Finding the pressure that gives Zn6Te2Se3S (P3m1) the wanted mean nearest-neighbour distance

Question: at which pressure does Zn6Te2Se3S (P3m1) reach a mean nearest-neighbour distance of 2.42 Å, to within 0.01 Å? The answer comes from optB88-vdW calculations run in SIESTA 5.4.2. We only have calculations at 0, 1.5, 3 and 4.5 GPa, so those are the settings to choose from.

Starting at 0 GPa, we get 2.47 Å. So far the result is too high. We know that pressure usually brings the atoms closer together, so the search moves to 1.5 GPa. That run gives 2.45 Å.

Since the last step helped but not enough, we push on to 4.5 GPa, which gives 2.42 Å. That result is within the tolerance, which ends the search.

To keep track, the runs above are listed again in the table, in the same order in which they were made.

| pressure (GPa) | mean nearest-neighbour distance (Å) |
|---|---|
| 0 | 2.47 |
| 1.5 | 2.45 |
| 4.5 | 2.42 |